### WMoSi4 (Cmmm): thickness of a film with (010) faces required for a given mean nearest-neighbour distance

Calculations with PBEsol in VASP 6.6.1 are used to find the thickness of a film with (010) faces at which the mean nearest-neighbour distance of WMoSi4 (Cmmm) equals 2.4947 Å to within 0.0030 Å. Runs can only be made at the following settings: 3.9, 7.8, 11.7 and 15.6 Å.

At 7.8 Å, the first calculation yields 2.5247 Å. The result lies above the target. A second run at 15.6 Å is made to find the direction and yields 2.5585 Å. The value moved away from the target, so 3.9 Å, on the opposite side, is run next. Result: 2.4932 Å. This agrees with the target within tolerance, which ends the search.